This search looks for the biaxial strain in the (001) plane at which the in-plane stress of LiInCd2Se4 (I-42m) equals −0.578 GPa, with a tolerance of 0.100 GPa. The calculations are done with r2SCAN in VASP. Runs can be performed at -3, -1.5, +1.5 and +3 % and at no other settings.

Starting at +1.5 %, the calculation returns 0.546 GPa.

It is established that more stretching needs more tensile stress. With the value so far too high, the search continues at −3 %. The result is −1.289 GPa.

The last two runs, joined by a straight line, meet the target near −1.3 %. Of the available settings, −1.5 % is closest. It gives −0.606 GPa.

With the target at −0.578 GPa, the result falls within the tolerance. The search therefore stops.